Using PBE in VASP, we searched for the pressure giving a lattice parameter a of 3.6678 Å for HfAl2SnO6 (P4/mmm), to within 0.0020 Å. Only the settings 0, 2, 4 and 6 GPa were accessible to the calculations.

We started at 0 GPa, which gave 3.7009 Å. The result so far was too high. It is known that pressure usually shortens the lattice parameters, so 4 GPa was chosen next and gave 3.6783 Å.

Following a straight line through the previous two runs to about 5.9 GPa, we ran at the nearest setting, 6 GPa, and obtained 3.6678 Å. This met the target of 3.6678 Å within the tolerance after three runs in total.